The aim is to find the shear strain between [0001] and [1-100] at which the mean nearest-neighbour distance of GaAs (wurtzite) reaches 2.443 Å, within 0.001 Å. This is determined by calculations with r2SCAN in VASP. Calculations are available only at 0, +1.8, +3.6 and +5.4 %.

At 0 %, the first calculation yielded 2.451 Å. A value that was too high was obtained with the first run, which used an extreme setting. Settings on one side only are left to be tried. +3.6 % was run next and yielded 2.443 Å. This is within the tolerance of the target, and the search was ended after two runs.